Take 14 crystals that contain indium. We look for a maximum zone-centre phonon frequency without LO shift of 690.8 cm⁻¹, with a tolerance of 20.0 cm⁻¹. We calculate one crystal after another with PBE in VASP.

We start from what earlier calculations give us. That is the bulk modulus of every candidate, listed below.

```
candidate,structure,bulk modulus (GPa)
InBi,zinc blende,30.4
Ga2InCuO4,P-6m2,137.3
In2O3,R-3c,150.4
ScInN2,P3m1,129.5
Ga5InAs3P3,P3m1,65.3
NaSrIn3P4,P-43m,44.0
ScGaInN3,P-3m1,185.2
InSb,P4/mmm,45.3
AlInCu,half-Heusler,73.6
AlInBi2,P-4m2,34.1
In2TlP3,I-4m2,54.5
YSc2In2N5,C2/m,169.6
Ga2In3As3P2,R3m,55.8
GaIn2As3,I-4m2,51.7
```

Earlier results give us a hint for crystals that contain indium. Those with a higher bulk modulus mostly have a higher maximum zone-centre phonon frequency without LO shift as well. We let this guide the choice.

The first candidate is NaSrIn3P4. Its maximum zone-centre phonon frequency without LO shift comes out at 346.5 cm⁻¹. We fell short. So we pick Ga2InCuO4, which has a higher bulk modulus of 137.3 GPa. The result is 688.2 cm⁻¹. That is close enough to the target. This crystal is the one, and it took two runs to find.